This workflow looks for the pressure that brings the band gap of ZnS (wurtzite) to 4.06 eV, allowing a deviation of 0.03 eV, and answers the question with mBJ calculations in VASP. Before these calculations, the crystal structures had been relaxed with a different method, PBEsol. Runs are possible only at the following settings: 0, 4, 8 and 16 GPa.

The initial run is made at 8 GPa and returns 4.21 eV. This is too high, and a single run does not show which way the setting should move, so a second run follows at 4 GPa. It gives 4.07 eV. The value is close enough to the target, and the workflow ends the search at this point.